**Searching crystals of space group P2/m for a given Debye temperature**

We have 10 crystals of space group P2/m, and we want the one whose Debye temperature comes to 626.12 K, give or take 10.00 K. Each candidate gets its own rigid-ion Morse calculation in LAMMPS 22 Jul 2025. To guide the choice we have the mean atomic mass for all candidates, as listed here.

| candidate | mean atomic mass (u) |
|---|---|
| Zr3GeO8 | 39.5 |
| SiGe2SnO8 | 35.0 |
| SiGe3O8 | 31.2 |
| Si3GeO8 | 23.7 |
| Mg4SiSnO8 | 26.6 |
| GeSn3O8 | 46.4 |
| TiSi3O8 | 21.7 |
| Li2CoGeO4 | 26.2 |
| SiGeSn2O8 | 38.8 |
| SiSn3O8 | 42.7 |

Earlier results for crystals of space group P2/m show that those with a higher mean atomic mass mostly have a lower Debye temperature, and we use this to guide the choice.

First up is SiGe2SnO8, with a Debye temperature of 736.40 K.

The result exceeds the target, so a higher mean atomic mass is needed. SiSn3O8 has 42.7 u and gives 630.96 K.

So this crystal is the one we wanted, and we are done.